Which of 8 films that contain aluminium has a minimum direct gap of 2.3 eV, within 0.1 eV? We calculate the minimum direct gap with r2SCAN+D4 in the unnamed code, one candidate at a time. Earlier calculations give us a starting point: the mean nearest-neighbour distance of each candidate, shown in the table below.

```
candidate        crystal structure    film  mean nearest-neighbour distance (Å)
AlP(10-10)                wurtzite  13.4 Å                                2.326
Al2Ga2SiO8(001)               C2/m   7.5 Å                                1.785
LaAlO3(11-20)                 R-3c  10.7 Å                                1.968
AlGaAsP(010)                    Cm   5.9 Å                                2.358
Li3Al2GaO6(010)               C2/m   8.5 Å                                1.879
Sr3Al2O6(101)               I4/mmm  11.0 Å                                2.018
GaAlP2(11-20)                 P3m1  11.7 Å                                2.327
AlGaIn2P4(010)                  Cm  10.1 Å                                2.390
```

Among films that contain aluminium, a larger mean nearest-neighbour distance usually goes with a smaller minimum direct gap, according to earlier results. This helps us decide which candidate to try next.

Starting with GaAlP2(11-20), we find a minimum direct gap of 2.1 eV. We are too low, which points to a crystal with a smaller mean nearest-neighbour distance. With 2.326 Å, AlP(10-10) fits, and it gives 2.3 eV. That makes this crystal the one we wanted, and the search is done.